GaAlAs2 (P-4m2): tuning the volume per atom through the biaxial strain in the (110) plane

Calculations with PBE in the unnamed plane-wave code are used to find a biaxial strain in the (110) plane for GaAlAs2 (P-4m2). At that setting, the volume per atom should equal 23.23 Å³ within 0.08 Å³. Runs are possible at -3, -1.5, 0, +1.5 and +3 %, and at no other setting.

A first calculation at -3 % yields 22.79 Å³.

The current value is too low. We recall that stretching a crystal usually gives it more volume. This points to 0 % as the next setting, and the calculation gives 23.60 Å³.

A linear estimate from the last two results points to about -1.4 %. We take the closest setting, -1.5 %, and obtain 23.20 Å³.

This is within the tolerance. No further run is needed.